Target band gap search across crystals that contain magnesium

We search 14 crystals that contain magnesium for one with a band gap of 5.627 eV, give or take 0.100 eV, running GLLB-SC in GPAW 26.7.0 for one candidate at a time. We take structures that were relaxed beforehand with PBEsol, not with the method of these calculations.

The mean atomic mass is already known for every candidate:

\begin{tabular}{lrr}
\hline
candidate & structure & mean atomic mass (u) \\
\hline
Mg3B2O6 & Pnnm & 17 \\
MgSe & zinc blende & 52 \\
MgSiN2 & P3m1 & 20 \\
MgZnO2 & P-6m2 & 30 \\
Mg3Te2Se & Imm2 & 68 \\
Ca2Mg2As2IBr & Pmm2 & 61 \\
Mg4Te2SeS & Pm & 58 \\
Mg2ZnS3 & P-3m1 & 35 \\
Mg2AsI & R3m & 63 \\
MgCd3Se2S2 & Cm & 73 \\
Mg2ZnO3 & P-3m1 & 27 \\
MgSiP2 & Pna2\_1 & 29 \\
MgZn3O4 & I-42m & 36 \\
MgZnHgTe3 & C222\_1 & 112 \\
\hline
\end{tabular}

For crystals that contain magnesium, earlier results link a higher mean atomic mass to a smaller band gap in most cases. That guides which candidate comes next.

Starting candidate MgZnHgTe3. Result: 1.732 eV. Too low. We pick Mg4Te2SeS with a lower mean atomic mass of 58 u and obtain 4.226 eV. That is too low, so we move to a crystal with a lower mean atomic mass: Mg2ZnS3, at 35 u. It gives 3.153 eV. Against expectation, Mg2ZnS3 takes us further from the target. Clearly the mean atomic mass is not the only factor. We carry on. Since the value is too low, we try Mg3B2O6, which has a lower mean atomic mass (17 u). Result: 9.217 eV. That is too high, so we move to a crystal with a higher mean atomic mass: MgZnO2, at 30 u. It gives 3.049 eV. The linear estimate from the last two results points to a mean atomic mass near 25 u. The closest remaining candidate is Mg2ZnO3, at 27 u. Result: 5.619 eV. The result meets the target of 5.627 eV, so this crystal is the answer.